To find which of 13 crystals of three elements reaches an elastic constant C12 of 33.22 GPa within 5.00 GPa, the candidates are calculated one after another with the unnamed plane-wave code at the PBEsol level. As a starting point, the volume per atom of every candidate is available from earlier calculations, and these values are given in the following table.

| candidate | volume per atom (Å³) |
|---|---|
| HfTi3Ge2 (I4mm) | 16.517 |
| Al3CoAg (P3m1) | 15.113 |
| Sc3CuO (Pm-3m) | 15.720 |
| ScAl3C3 (P-6m2) | 13.327 |
| Zr3HfN4 (I4/mmm) | 11.695 |
| ZrTi3N4 (Pm-3m) | 10.034 |
| YPdBi (half-Heusler) | 24.236 |
| ZrWC (P3m1) | 14.111 |
| LaPtBi (half-Heusler) | 26.968 |
| Al2FeRh (Heusler) | 12.325 |
| HfTaC (R3m) | 14.711 |
| Rb4PdPt (R-3m) | 40.280 |
| Mg4VO5 (I4/m) | 9.449 |

For crystals of three elements, earlier results show that the volume per atom and the elastic constant C12 mostly move in opposite directions, with a larger volume per atom usually coinciding with a lower elastic constant C12, and the search made use of this.

1. Calculated first, Sc3CuO has an elastic constant C12 of 65.33 GPa.
2. Too high a result leads next to YPdBi, whose volume per atom of 24.236 Å³ is larger, and the calculation gives 61.23 GPa.
3. The value lies above the target, which points to a candidate whose volume per atom is larger. For LaPtBi, with 26.968 Å³, the result is 56.11 GPa.
4. A straight line through the last two results puts the target at a volume per atom of about 39.182 Å³. Of the remaining candidates, Rb4PdPt comes nearest with 40.280 Å³, and it gives 8.56 GPa.

After four runs, the search ends without a match. Both the accumulated results and the selection rule point to a volume per atom between 26.968 Å³ and 40.280 Å³ for the sought crystal, but no remaining candidate lies in this range, and the nearest result, 56.11 GPa, belongs to LaPtBi.